This memo describes a search among 10 crystals of space group C2/m for one with an effective electron mass of 0.40 mₑ, within 0.03 mₑ. Candidates are calculated one by one with r2SCAN in VASP. The geometries were taken from an earlier relaxation with PBEsol.

Values of the band gap from earlier calculations are available for all candidates and are tabulated below.

| candidate | band gap (eV) |
|---|---|
| Sc3InN4 | 1.1 |
| Ca2CdC3N6 | 3.4 |
| Mg2CdC3N6 | 3.4 |
| Y2ScGaN4 | 1.0 |
| Li2CdSiO4 | 2.9 |
| ZnPb4Te3S2 | 0.3 |
| NaCrO2 | 2.6 |
| Y2Al4GaInN8 | 1.3 |
| YSc2Al3N6 | 1.4 |
| ScInO3 | 3.6 |

Within crystals of space group C2/m, earlier results show a larger effective electron mass for most of those with a larger band gap. This serves as a guide in choosing among the candidates.

1. The search begins with NaCrO2. Its effective electron mass is calculated as 1.17 mₑ.
2. Since the result exceeds the target, the next candidate should have a smaller band gap. This is ZnPb4Te3S2 (0.3 eV), which gives 0.20 mₑ.
3. Using a linear estimate from the last two results, the target corresponds to a band gap of about 0.8 eV. Y2ScGaN4 is closest with 1.0 eV, and its calculation yields 0.32 mₑ.
4. A linear estimate from the last two results places the target near a band gap of 1.5 eV. The closest remaining candidate is YSc2Al3N6, at 1.4 eV. Its result is 0.38 mₑ.

This crystal matches the target of 0.40 mₑ within the tolerance. The search ends after four runs.